Calculations with r2SCAN in VASP 6.6.1 determine at which biaxial strain in the (001) plane the strain normal to the plane of Ti4Co4NiRu (P4/mmm) reaches 1.1 % within 0.1 %. Computations were restricted to -1.5, -0.75, +0.75 and +1.5 %.

At +1.5 %, the first run yields -0.9 %. +0.75 % is chosen next because the value is too low and a crystal that is stretched in a plane usually gets thinner across it. It gives -0.5 %. A straight line through the last two runs reaches the target at about -2.25 %. The nearest available setting, -1.5 %, gives 1.1 %. This lies within tolerance, so the search stops after three runs.